Search for the biaxial strain in the (0001) plane that gives ZrHfSe4 (P-3m1) a target mean nearest-neighbour distance

The question is at which biaxial strain in the (0001) plane the mean nearest-neighbour distance of ZrHfSe4 (P-3m1) reaches 2.676 Å, within 0.001 Å. Calculations with PBE+D3(BJ) in GPAW answer it. The set of accessible settings is limited to 0, +0.75, +1.5 and +2.25 %.

The search starts at +1.5 %. The result is 2.687 Å. The last result was too high. It follows from physics that stretching a crystal usually moves its atoms apart. The search accordingly proceeds to +0.75 %. The run gives 2.682 Å. Drawing a straight line through the last two runs puts the target at about -0.15 %. The run is made at 0 %, as close as possible. It gives 2.676 Å. This matches the target of 2.676 Å closely enough. The search ends.